**Searching crystals with the wurtzite structure for a given band gap**

The question is which of 8 crystals with the wurtzite structure has a band gap of 3.10 eV, within 0.08 eV. The band gap is calculated with PBEsol0 in VASP, for one candidate at a time. Before these calculations, the structures were relaxed with PBEsol.

The candidates and their known values of mean atomic mass are shown below.

```
candidate,mean atomic mass (u)
AlN,20.49
InP,72.90
GaAs,72.32
AlAs,50.95
GaSb,95.74
GaN,41.87
ZnO,40.69
GaP,50.35
```

For crystals with the wurtzite structure, a higher mean atomic mass mostly goes with a smaller band gap. The search uses this as a guide.

1. AlN is the first candidate. Its band gap is 6.22 eV.
2. The result is too high. The next candidate is GaAs, with a higher mean atomic mass of 72.32 u. It gives 1.97 eV.
3. A linear estimate from the last two results places the target near a mean atomic mass of 58.54 u. The closest remaining candidate is AlAs (50.95 u). It gives 3.02 eV.

That matches the target. No further crystal needs to be checked.